To find the pressure that gives SrScCu10 (P6/mmm) a mean nearest-neighbour distance of 2.484 Å within 0.005 Å, I ran CHGNet 0.3.0 calculations in the chgnet package. The setup allows runs at 0, 4, 8 and 16 GPa and at no other settings.

Run one, at 0 GPa: 2.548 Å. The value so far is too high. Since pressure usually brings the atoms closer together, the next run was 4 GPa, which gave 2.515 Å.

A straight line through the last two runs reaches the target at about 7.8 GPa. The nearest available setting is 8 GPa, which gives 2.487 Å. That is close enough to 2.484 Å, so no further runs are needed.